### Searching among crystals of space group R3m for a target maximum zone-centre phonon frequency without LO shift

Which of 8 crystals of space group R3m has a maximum zone-centre phonon frequency without LO shift of 218.57 cm⁻¹, within 10.00 cm⁻¹? To find out, the maximum zone-centre phonon frequency without LO shift was calculated for one candidate after another with PET-OMat-S in UPET. The table below lists the bulk modulus of each candidate, taken from earlier calculations.

| candidate | bulk modulus (GPa) |
|---|---|
| Al3In2P5 | 72 |
| TiTaC | 173 |
| Sc4GaN5 | 139 |
| Al4Ga3Sb5As2 | 50 |
| TiSi4C5 | 192 |
| Sc4AlIn2N7 | 189 |
| In7As6P | 49 |
| GeS | 38 |

In earlier results for crystals of space group R3m, the bulk modulus and the maximum zone-centre phonon frequency without LO shift mostly rise together, with a higher bulk modulus going with a higher maximum zone-centre phonon frequency without LO shift, and this guided the choice. For the first candidate, Al3In2P5, the maximum zone-centre phonon frequency without LO shift is 454.20 cm⁻¹. Since the result is too high, I moved to GeS, whose bulk modulus is lower at 38 GPa, and this gives 220.28 cm⁻¹. Since this is within the tolerance, the search ended here with the crystal that was being looked for, having needed two runs.